The question is which share of Cl replaced by I brings the band gap of KCl (rock salt) to 4.04 eV, within 0.06 eV. Calculations with PBEsol in Quantum ESPRESSO 7.5 answer it. The available settings are limited to 0, 25, 50, 75 and 100 %.

First run, at 100 %: 3.89 eV.

The first run used the setting at one end of the range, and its value came out too low. That leaves only the settings on one side, so 75 % is tried next. It gives 4.07 eV.

This meets the target of 4.04 eV within tolerance, so no further runs are needed.

Interpolation between runs puts exactly 4.04 eV at about 79.2 %.